This search uses MACE-MPA-0 in MACE 0.3.16 to calculate the maximum zone-centre phonon frequency without LO shift of 13 crystals that contain titanium, one at a time, until one comes to 743.14 cm⁻¹ within 20.00 cm⁻¹.

Here is the volume per atom for each candidate, taken from earlier calculations.

| candidate | volume per atom (Å³) |
|---|---|
| TiCo2PdSi8 (P4/mmm) | 14.49 |
| Ba2TiMoO6 (Fm-3m) | 13.71 |
| TiAl4Co (Amm2) | 14.57 |
| Ti3Ni3Si2Ge (P-6) | 13.45 |
| ZrTi3CrN5 (I4mm) | 10.09 |
| Ti3PdSi4 (Pm) | 14.76 |
| LiLaTi2O6 (P4/mmm) | 11.86 |
| Ti3Nb3C4 (P-3m1) | 13.06 |
| Ti2MnPbO6 (P4/mmm) | 12.16 |
| Hf2TiCrN4 (P2/m) | 10.42 |
| MgTiB2O6 (R-3) | 9.44 |
| Ba2TiNbO6 (Fm-3m) | 13.80 |
| SrTiSnPbS6 (F-43m) | 23.27 |

Earlier results for crystals that contain titanium show that those with a larger volume per atom mostly have a lower maximum zone-centre phonon frequency without LO shift, which helps guide the choice. We start with MgTiB2O6. Its maximum zone-centre phonon frequency without LO shift comes out at 1170.59 cm⁻¹. The result is above the target. Moving to a larger volume per atom, we try Ti3PdSi4 (14.76 Å³), which gives 369.25 cm⁻¹. The last two results, taken on a straight line, suggest a volume per atom of roughly 12.28 Å³. Nearest to that among the rest is Ti2MnPbO6 (12.16 Å³), giving 749.15 cm⁻¹. After three runs, the answer is Ti2MnPbO6, whose result of 749.15 cm⁻¹ meets the target of 743.14 cm⁻¹.